**Reaching a set volume per atom in Hf2Nb2CN3 (Pm) by adjusting the biaxial strain in the (001) plane**

This section searches for the biaxial strain in the (001) plane at which Hf2Nb2CN3 (Pm) has a volume per atom of 11.024 Å³, within 0.020 Å³. The runs use PBEsol in VASP. No values are stored for settings other than -0.75, 0, +0.75 and +1.5 %.

The search opens with a run at 0 %, which gives 11.117 Å³. The value so far is too high. Since stretching a crystal usually gives it more volume, the next run uses -0.75 %, which gives 11.018 Å³. That result is close enough to 11.024 Å³, and the search stops after two runs.